Searching crystals that contain gallium for a given minimum direct gap

One candidate at a time, PBEsol calculations in Quantum ESPRESSO give the minimum direct gap of 12 crystals that contain gallium until one reaches 2.823 eV, within 0.100 eV.

The mean atomic mass is already known for every candidate:

```
candidate    structure  mean atomic mass (u)
ZnAlGaSe4          I-4                    68
Y2AlGaO6            Cm                    37
MgTiGaIr         F-43m                    84
AlGaAg2O4         C2/m                    47
Ga3InP4          P-43m                    56
YGa2InN4         I-4m2                    50
Al2GaIn2As5         Cm                    73
GaCuO2            R-3m                    41
Ga2In3P5            C2                    64
Ga5Sb2AsP2          Cm                    73
ScGaSi2O7           C2                    26
ScAl6GaN8         C2/m                    24
```

Among crystals that contain gallium, those with a higher mean atomic mass mostly have a smaller minimum direct gap, according to earlier results. The choice follows that. Starting with YGa2InN4 gives 0.265 eV. Too low. A crystal with a lower mean atomic mass comes next: ScAl6GaN8, at 24 u. It gives 2.856 eV. With this result, the crystal sought is identified.